The aim is to find the share of Lu replaced by Hf at which LuBi (rock salt) has a lattice parameter a of 6.18 Å, within 0.01 Å. Method: PBE in CP2K 2026.2. The available settings are 0, 6.25, 12.5 and 25 %, and no others can be run.

A run at 0 % yields 6.25 Å. Starting at the extreme setting left a value that is too high. Every remaining setting lies on one side. The next run uses 6.25 % and gives 6.23 Å. A straight line through the last two runs reaches the target at about 21.9 %. The nearest available setting is 25 %, which gives 6.17 Å. That result is close enough to 6.18 Å. The search stops after three runs.